This entry tracks a search over pressure for Sb4P3I3 (Pm). The target is a lattice parameter a of 11.44 Å within 0.01 Å, and each run uses PBEsol in VASP. Only 0, 1, 2, 3 and 4 GPa are available as settings for the runs.

First run at 0 GPa: 11.49 Å. With the value too high and the fact that pressure usually shortens the lattice parameters, 1 GPa is the next setting to run. It yields 11.47 Å.

Still short of the target, though the direction was right. Next is 3 GPa, with 11.34 Å. Bracketed by 1 GPa and 3 GPa. Next is 2 GPa, which sits between them, with 11.44 Å. This meets the tolerance. Search finished.

Below is the full list of runs, kept in the order in which they were done.

```json
[
  {"pressure (GPa)": 0, "a (Å)": 11.49},
  {"pressure (GPa)": 1, "a (Å)": 11.47},
  {"pressure (GPa)": 3, "a (Å)": 11.34},
  {"pressure (GPa)": 2, "a (Å)": 11.44}
]
```